The goal is a volume per atom of 31.408 Å³ for MgZnTe2 (P-4m2), give or take 0.020 Å³. The question is what biaxial strain in the (001) plane gets there. We use PBE+D3 calculations in CP2K to find out. Runs were possible at a fixed set of settings only. These were -0.5, 0, +0.5 and +1 %.

The search begins at 0 %, with a result of 31.301 Å³. The search tries +1 % next and gets 31.538 Å³. The reason for this choice is simple. The value was too low, and stretching a crystal usually gives it more volume.

A straight line through the last two runs hits the target at about +0.45 %. The nearest available setting is +0.5 %. It gives 31.422 Å³. The value is within the tolerance. No further runs are needed.